## Selecting from crystals of space group I-4m2 by shear modulus

The question is which of 9 crystals of space group I-4m2 has a shear modulus of 61.27 GPa, within 2.00 GPa. The shear modulus is calculated for one candidate at a time with MACE-MPA-0 in MACE.

Listed below is the formation energy of every candidate, as obtained in earlier calculations.

| candidate | formation energy (eV/atom) |
|---|---|
| Ge5Sn2Pb3 | 0.17 |
| HfCoPdSi2 | -0.71 |
| YTaSiGeO8 | -2.81 |
| GdScSi4 | -0.47 |
| YSc2Ga4InN8 | -0.75 |
| YTi2TaO8 | -3.15 |
| GaIn2Bi2P | -0.03 |
| YScIn2N4 | -0.75 |
| Ga2CuPS2 | -0.52 |

In earlier results for crystals of space group I-4m2, the shear modulus is mostly lower where the formation energy is higher. This is used to choose the next candidate.

1. A first calculation, for HfCoPdSi2, yields a shear modulus of 70.69 GPa.
2. Since the result is above the target, the next candidate has a higher formation energy. The choice is GdScSi4 (-0.47 eV/atom), which gives 22.03 GPa.
3. This is too low, so a crystal with a lower formation energy is next: Ga2CuPS2, with -0.52 eV/atom. It gives 31.22 GPa.

After three runs, the screen ends without a match. Going by the results so far and the rule that guided the search, the wanted crystal should have a formation energy between -0.71 eV/atom and -0.52 eV/atom, yet none of the untried candidates falls in that range. The closest result was that of HfCoPdSi2, with 70.69 GPa.